To find which of 14 crystals that contain strontium has a density within 0.20 g/cm³ of 3.31 g/cm³, I calculated the candidates in turn with PBE, using the unnamed code.

For guidance I used the known mean atomic mass of each candidate, given in this table.

| candidate | structure | mean atomic mass (u) |
|---|---|---|
| Sr3Te | Cu3Au type | 98 |
| Sr2SO | R-3m | 56 |
| Sr3Be | I4/mmm | 68 |
| SrSi3 | P6_3/mmc | 43 |
| SrHf | CsCl type | 133 |
| SrCo2 | P6/mmm | 68 |
| SrAgI3 | P6/mmm | 115 |
| Sr2AlO | P6/mmm | 55 |
| SrPtB2 | P4/mmm | 76 |
| SrY3 | Cu3Au type | 89 |
| Sr4O3 | P6/mmm | 57 |
| RbSrBr3 | cubic perovskite | 83 |
| SrCl2 | I4/mmm | 53 |
| SrTa | CsCl type | 134 |

The choice was guided by earlier results on crystals that contain strontium: those with a higher mean atomic mass mostly also have a higher density. For Sr3Te, my first calculation, I got 3.92 g/cm³. That was too high. I tried RbSrBr3 next, with a mean atomic mass of 83 u, which is lower, and found 3.18 g/cm³. So this is the crystal I was looking for, and I stopped after two runs.